The question is which biaxial strain in the (11-20) plane gives MoSe2 (P6_3/mmc) a band gap of 1.57 eV, within 0.02 eV. It was answered by calculations with HSE06+D3 in VASP 6.6.1. Bear in mind that we can only look at -3, -1.5, 0, +1.5 and +3 %, since those are the settings for which runs can be done here.

The first run, at 0 %, gives 1.43 eV. Too low so far, and one point is not enough to choose a direction. The second run, at -3 %, gives 1.25 eV. From the last two runs, a linear estimate places the target at about +2.3 %. At +3 %, the closest available setting, the result is 1.57 eV. That is close enough to the target of 1.57 eV, and the search ends.